Which of 10 films with (100) faces that contain phosphorus has a minimum direct gap of 1.0 eV, within 0.1 eV? To find out, the minimum direct gap is calculated with PBEsol in VASP, one candidate at a time.

The table shows the mean nearest-neighbour distance for every candidate, taken from earlier calculations.

```
candidate         crystal structure                   film  mean nearest-neighbour distance (Å)
Al3Ga2As3P2(100)               Imm2                  7.9 Å                               2.3880
Al3Sb2P(100)                   Imm2                 10.5 Å                               2.4544
RbPC2N2(100)                      –  9 Å, P at the surface                               1.5614
Ga3As2P(100)                  I-4m2                  4.0 Å                               2.3448
AlGa2AsP2(100)                I-4m2                  7.8 Å                               2.3533
Ga2InAs2P(100)                 Imm2                  4.0 Å                               2.3846
Al4InSb4P(100)                  I-4                  9.6 Å                               2.5865
P3N5(100)                      Imm2                  5.2 Å                               1.5702
Ga3AsP2(100)                  I-4m2                  7.8 Å                               2.3508
Al2GaP3(100)                   Imm2                  3.9 Å                               2.2885
```

Among films with (100) faces that contain phosphorus, a larger mean nearest-neighbour distance has mostly gone with a smaller minimum direct gap in earlier results, and the search uses this to pick candidates. The first candidate is Al3Sb2P(100), with a minimum direct gap of 0.8 eV. That is too low, so the next candidate should have a smaller mean nearest-neighbour distance: Ga3As2P(100), at 2.3448 Å. It gives 1.5 eV. A straight line through the last two results puts the target at a mean nearest-neighbour distance of about 2.4231 Å. Of the crystals left, Al3Ga2As3P2(100) comes nearest, at 2.3880 Å, and gives 1.4 eV. Across three runs, the results and the guiding rule narrowed the likely mean nearest-neighbour distance of the wanted crystal to between 2.3880 Å and 2.4544 Å. Yet the list of untried candidates holds none in that range. The search therefore closes with Al3Sb2P(100) as the closest result, at 0.8 eV.